This search covered 12 crystals that contain bromine and sought an elastic constant C13 of 24 GPa, within 1 GPa. Each candidate was calculated individually with PET-OMat-S using UPET. Prior calculations supplied the formation energy for the candidates, which is tabulated as follows.

| candidate | structure | formation energy (eV/atom) |
|---|---|---|
| Cs2ZnPbBr6 | P4/mmm | -1.365 |
| Ti2BrN | P-6m2 | -0.922 |
| Fe2AsBr | R-3m | 0.117 |
| Mg4CBr4 | I4/mmm | -0.748 |
| Fe2SbBr | R-3m | 0.428 |
| Cd2SbBr | R-3m | -0.276 |
| Mg2AsBr | R3m | -0.772 |
| Rb4CuAsBr3 | P-6m2 | -1.169 |
| K3BaSe2Br | P4/mmm | -1.478 |
| Cs2MoBr3Cl3 | R3m | -1.485 |
| Na3I2Br | P-6m2 | -1.443 |
| CsLiBr2 | P4/nmm | -1.795 |

Candidates were chosen according to earlier findings for crystals that contain bromine, in which a higher formation energy mostly accompanied a higher elastic constant C13.

We began with Na3I2Br, which gave 8 GPa. As the result was too low, Cd2SbBr followed, with a higher formation energy of -0.276 eV/atom. It gave 23 GPa. This value fell within the tolerance, so the crystal was accepted and the search was concluded.